**Finding the strain along [11-20] under uniaxial stress at which SiGe (wurtzite) reaches a target mean nearest-neighbour distance**

In this protocol the strain along [11-20] under uniaxial stress is varied until the mean nearest-neighbour distance of SiGe (wurtzite), calculated with PET-OMAD-S in UPET 0.3.1, matches 2.3800 Å within 0.0020 Å. Only the settings -4.5, -3, -1.5 and 0 % are admissible in the runs, which means that the search proceeds over these values alone.

At 0 %, the starting point of the search, the result is 2.3925 Å. As the current result is too high and stretching a crystal usually moves its atoms apart, the search continues on the side this indicates, with −3 %. That run gives 2.3703 Å.

A linear estimate based on the two latest runs puts the target near −1.7 %. Running at −1.5 %, the nearest available setting, we obtain 2.3810 Å. The result therefore agrees with the target of 2.3800 Å within the tolerance, and no further runs are needed.